This search uses PET-OMat-S+D3(BJ) in UPET to calculate the volume per atom of 14 crystals that contain germanium, one at a time, until one comes to 24.529 Å³ within 0.700 Å³.

For every candidate, the mean atomic mass is known in advance, as the table shows.

```
candidate     structure  mean atomic mass (u)
GeSnO4               C2                    43
Ge3SnO8            C2/m                    39
ZnGeP2            I-42d                    50
LiGeBSe4            I-4                    58
Si3Ge3N8            P-6                    30
ZnGeO3              R3c                    37
MgGeAs2           I-42d                    62
Ge2N2O           Cmc2_1                    38
Ge3SnO8            Immm                    39
HfZn2GeO6            R3                    48
ZrHfSi2Ge2N8         Pm                    42
Ge3N4              P31c                    39
CsKGe2Cl6        P4/mmm                    53
GeSbTe3             R-3                   115
```

In earlier results for crystals that contain germanium, a larger volume per atom mostly came with a higher mean atomic mass, so the mean atomic mass serves as a guide. The search opens with Ge3N4, and the result is 12.547 Å³. Too low, so the next pick has a higher mean atomic mass. That is MgGeAs2, at 62 u, and it comes out at 24.577 Å³. This crystal fits the target, and the search ends here.